The question here is which of 17 crystals that contain sulfur reaches a Young's modulus of 42 GPa, give or take 4 GPa. We calculated the Young's modulus one candidate at a time, using PBEsol in VASP 6.6.1. The table below lists the volume per atom of each candidate, taken from earlier calculations.

| candidate | structure | volume per atom (Å³) |
|---|---|---|
| ZnBeS2 | P3m1 | 16.686 |
| GaInS3 | R32 | 19.925 |
| In2HgS4 | I-4 | 25.252 |
| Cd4HgS5 | R3m | 24.952 |
| Hg3Te2S | P3m1 | 31.482 |
| La2SO2 | P-3m1 | 19.192 |
| Mg2ZnHgS4 | Cm | 22.357 |
| KMnAgS2 | I-4m2 | 21.825 |
| Ge4TeSe2S | Pmmm | 21.963 |
| Li2Ga2TeS3 | C2 | 21.763 |
| Be3HgSeS3 | P3m1 | 17.281 |
| TlCuS2 | P-4m2 | 21.810 |
| AlGa2InS6 | R3 | 18.660 |
| BaSrCu2S2F2 | P4mm | 17.263 |
| BaNa2S2 | P-3m1 | 26.354 |
| BaHfS3 | P3m1 | 24.426 |
| La4SeSO4 | C2/m | 19.663 |

Earlier results for crystals that contain sulfur show that those with a larger volume per atom mostly have a lower Young's modulus. We used this to guide which candidate to try.

The first candidate is La4SeSO4, and its Young's modulus comes out as 134 GPa.

This is higher than we want, so we went to Hg3Te2S, whose volume per atom of 31.482 Å³ is larger. We get 37 GPa.

Since this is too low, the next candidate should have a smaller volume per atom. We chose In2HgS4 (25.252 Å³) and got 40 GPa.

This crystal fits the target of 42 GPa, and the search ends after three runs.